At what biaxial strain in its plane does the film height of Zr2Se3S3 (single layer) reach 6.253 Å, within 0.010 Å? Calculations with LDA in GPAW answer this. The available settings are -2, -1, 0, +1 and +2 %. No others can be computed.

The first setting tried is 0 %. It yields 6.188 Å.

The value is too low. One run cannot tell the direction. We try +1 % next and get 6.129 Å.

Assuming a straight line through the last two runs, the target falls at about -1.1 %. The nearest setting, -1 %, gives 6.247 Å.

That is within the tolerance, so no further run is needed. Total: three runs.